Dependence of the lattice parameter a of AlGa3SbAs3 (Cm) on share of As replaced by P

For AlGa3SbAs3 (Cm), the share of As replaced by P is sought that gives a lattice parameter a of 6.9954 Å, with a tolerance of 0.0060 Å. All runs use GFN1-xTB in tblite. Only the settings 0, 33.3, 66.7, 83.3 and 100 % are available for the calculations.

First setting: 33.3 %. Result: 7.0494 Å. Above target, direction unknown. Second run at 83.3 %: 6.9939 Å. With this result inside the tolerance, the search is concluded.